For ZnCdCu4Sn2S8 (C2), the biaxial strain in the (001) plane was sought at which the mean nearest-neighbour distance equals 2.33 Å to within 0.01 Å, using VASP with HSE06. Of all conceivable settings, runs are possible only at -2, -1, 0, +1 and +2 %.

The first setting tested was 0 %, giving 2.36 Å. As the result is too high and stretching a crystal usually moves its atoms apart, the search was moved accordingly. With −1 %, 2.35 Å was obtained. Joining the last two results by a straight line puts the target at roughly −3.0 %. At −2 %, the nearest available setting, the result was 2.33 Å. At −2 %, the result of 2.33 Å satisfies the target of 2.33 Å. In total, three runs were needed.